The aim of this search is to identify, among 12 crystals that contain gallium, one whose Debye temperature equals 211.76 K to within 20.00 K. Each candidate was calculated individually with VASP at the r2SCAN level. For all candidates, the mean atomic mass is available beforehand, as listed below.

```
candidate     structure  mean atomic mass (u)
GaAs          NiAs type                  72.3
Ga2InP3           I-4m2                  57.9
Ga3SbP2            P3m1                  65.5
Ga2Pt      antifluorite                 111.5
AlGa2N3            Immm                  34.7
AlGa2SbP2          P3m1                  58.4
Al3GaSb4           Amm2                  79.7
Ga6As5N            P31m                  67.2
Al3GaO6              R3                  24.7
Mg3GaAs           Pm-3m                  43.5
Al4GaCo5         P4/mmm                  47.2
AlGaSbAs     I2_12_12_1                  73.3
```

Previous results for crystals that contain gallium show a general tendency for the Debye temperature to be lower when the mean atomic mass is higher, and candidates were chosen with this in mind.

1. The first candidate is AlGa2SbP2, for which the Debye temperature comes out at 383.47 K.
2. Being above the target, this result points to a higher mean atomic mass. GaAs, with 72.3 u, was therefore calculated next and gives 218.46 K.

The search thus ends with this crystal, whose value agrees with the target of 211.76 K within the tolerance.